Calculations with r2SCAN in GPAW, made for one candidate at a time, are used to identify which of 9 crystals that contain aluminium has a band gap of 3.86 eV, within 0.10 eV. The calculations start from structures previously relaxed with PBEsol.

The table below gives the mean atomic mass of each candidate, which is available in advance.

| candidate | mean atomic mass (u) |
|---|---|
| AlGaSbAs (Pmm2) | 73 |
| Al2AgAuS4 (P222_1) | 61 |
| AlGaAg2O4 (P-3m1) | 47 |
| Li3Al2GaO6 (C2/m) | 20 |
| Al2GaN3 (Cm) | 28 |
| LuAlGa2O6 (R3) | 44 |
| Al5GaP6 (Pm) | 33 |
| Mg2TaAlO6 (Fm-3m) | 35 |
| YAl2GaO6 (R3) | 31 |

Guided by earlier results for crystals that contain aluminium, in which a higher mean atomic mass mostly came with a smaller band gap, the search picks its candidates accordingly.

1. For the first candidate, Al5GaP6, the band gap comes out as 1.92 eV.
2. Because the last result is too low, Li3Al2GaO6 is chosen next for its lower mean atomic mass, 20 u. It yields 6.04 eV.
3. A linear estimate puts the target at a mean atomic mass of about 27 u. Of the remaining crystals, Al2GaN3 is nearest, at 28 u, and it yields 3.95 eV.

With this value inside the tolerance, the search is complete after three runs.